**Strain along [010] under uniaxial stress and the volume per atom of Zn2Cd4Te3Se3 (Cm)**

Calculations with PBE in VASP are used to identify the strain along [010] under uniaxial stress that brings the volume per atom of Zn2Cd4Te3Se3 (Cm) to 30.580 Å³, within 0.020 Å³. Only the settings -3.6, -2.4, -1.2 and 0 % are accessible to calculation.

At -2.4 %, the first run produces a value of 30.419 Å³. The result so far is too low. The relation that stretching a crystal usually gives it more volume determines the side on which the search continues, and the calculation at -1.2 % yields 30.571 Å³. The value falls within the accepted tolerance, which brings the search to an end after two runs.